Strain along [001] under uniaxial stress required for a target minimum direct gap in K2SnCl6 (P4/mnc)

For K2SnCl6 (P4/mnc), the strain along [001] under uniaxial stress giving a minimum direct gap of 2.485 eV, within 0.010 eV, was sought. The runs used LDA in CP2K. All crystals were taken in structures that had already been relaxed with r2SCAN. Runs were available for -3, -1.5, 0, +1.5 and +3 %, and only for these.

The first run, at -1.5 %, gave 2.364 eV. Too low so far. The direction could not be told from one run, so a run at -3 % was added, which gave 2.300 eV. Taking a straight line through the previous two runs, the target lay at about +1.3 %. +1.5 % was the nearest setting available and gave 2.485 eV. This was within the tolerance, and the search ended after three runs.